Calculations with PBEsol in the unnamed plane-wave code were used to find the biaxial strain in the (11-20) plane at which the maximum atomic spin moment of MnMoN2 (P-6m2) is 1.942 μB, within 0.010 μB. Only -1, 0, +1 and +2 % can be run, and nothing in between.

At 0 % the result is 2.006 μB. The value is above target. To find the direction, a second run at −1 % gives 1.945 μB. That is close enough to 1.942 μB to be within the tolerance, so no further runs are needed.